At which pressure does the minimum direct gap of CSO (R3m) come to 5.03 eV, within 0.03 eV? This was answered with r2SCAN calculations in Quantum ESPRESSO. All structures were taken from prior relaxations with HSE06+D3. Runs were possible only at 0, 1, 2 and 3 GPa.

The first run, at 0 GPa, gave 5.51 eV.

The search opened at an extreme setting. The value there exceeded the target, so the next run moved inward to 2 GPa, which yielded 5.16 eV.

A linear estimate from the last two runs put the target near 2.7 GPa. The run at 3 GPa, the closest setting available, gave 5.01 eV.

This was close enough to 5.03 eV to end the search. In total it took three runs.